### Tuning the density of states near the Fermi level of YCu (CsCl type) by thickness of a film with (110) faces

Target: a density of states near the Fermi level of 0.77 states/eV per atom for YCu (CsCl type), within 0.01 states/eV per atom. Parameter: thickness of a film with (110) faces. Method: PBE in Quantum ESPRESSO 7.5. Runs are limited to 7.4, 9.8, 12.3 and 14.7 Å.

The first run, at 12.3 Å, gives 0.79 states/eV per atom. The result exceeds the target. A second run at 9.8 Å, needed to establish the direction, yields 0.85 states/eV per atom. The result moved away from the target. A run on the opposite side, at 14.7 Å, yields 0.77 states/eV per atom. The result is within the tolerance, so no further runs are needed. Total: three runs.